### Searching among crystals of four elements for a wanted volume per atom

Among 10 crystals of four elements, one with a volume per atom of 27.81 Å³ is wanted. Results within 0.60 Å³ count as a match. The volume per atom comes from LDA calculations in CP2K 2026.2, done for one candidate after another.

Each candidate has a known mean atomic mass. These values are given below.

| candidate | structure | mean atomic mass (u) |
|---|---|---|
| ZrTiGe2O6 | P4/mmm | 38.03 |
| CaZrI2O2 | P4mm | 69.52 |
| AlIn4Sb4As | R-3m | 104.82 |
| Ga2InAs2P | Imm2 | 72.51 |
| AlGaBAs3 | Cm | 55.38 |
| YSc4AlN6 | Cm | 31.65 |
| Ag2BiPO6 | R3 | 55.17 |
| Ca6Ge2SO | C2/m | 43.38 |
| MgIn4CuS8 | F-43m | 57.40 |
| HgGeSb2Te5 | P3m1 | 128.30 |

We use a trend to guide the search. For crystals of four elements, earlier results link a higher mean atomic mass to a larger volume per atom in most cases.

1. The search begins with Ag2BiPO6. Its volume per atom is 12.14 Å³.
2. Since the value is too low, the search moves to a higher mean atomic mass. The next candidate is HgGeSb2Te5, with 128.30 u. It gives 28.86 Å³.
3. This is too high. The next choice is AlIn4Sb4As, which has a lower mean atomic mass of 104.82 u. Its result is 25.14 Å³.

After three runs, no matching crystal was found. The search rule and the earlier results set the expected mean atomic mass between 104.82 u and 128.30 u. However, no untried candidate has a mean atomic mass in this interval. The nearest result belongs to HgGeSb2Te5, with a value of 28.86 Å³.